Pressure and the product of resistivity and mean free path of AlNi (CsCl type)

We search for the pressure that brings the product of resistivity and mean free path of AlNi (CsCl type) to 7.118 ×10⁻¹⁶ Ω m² within 0.006 ×10⁻¹⁶ Ω m², using WC in FLEUR. The structures are relaxed with PBEsol first and then used as they are. The setup permits calculations at 0, 1.5, 3 and 6 GPa and at no other settings.

We start at 0 GPa and obtain 7.240 ×10⁻¹⁶ Ω m². The search opens at the extreme end of the range, and the result there is too high. That leaves settings on one side only. We run 3 GPa next and obtain 7.175 ×10⁻¹⁶ Ω m².

From the last two runs, a linear estimate gives about 5.6 GPa. The closest setting is 6 GPa, and it gives 7.115 ×10⁻¹⁶ Ω m². That result meets the tolerance, and the search ends after three runs.